The task was to find the biaxial strain in the (001) plane at which the density of Cs2AgBiBr6 (Fm-3m) reached 5.135 g/cm³, within 0.008 g/cm³. This was answered with calculations using PBEsol in Quantum ESPRESSO. Runs were limited to -2.4, -1.6, -0.8 and 0 %, and the answer was sought among these settings only.

We started at 0 %, which gave 5.038 g/cm³.

The value at that point was too low. Since stretching a crystal usually lowers its density, the next run used -0.8 %, which gave 5.089 g/cm³.

Drawing a straight line through the last two results gave about -1.52 % for the target. The run at -1.6 %, the nearest possible setting, gave 5.140 g/cm³.

This was close enough to the target, and we stopped the search at that point.

For reference, the runs described above are given below in the order in which they were performed.

| strain (%) | density (g/cm³) |
|---|---|
| 0 | 5.038 |
| -0.8 | 5.089 |
| -1.6 | 5.140 |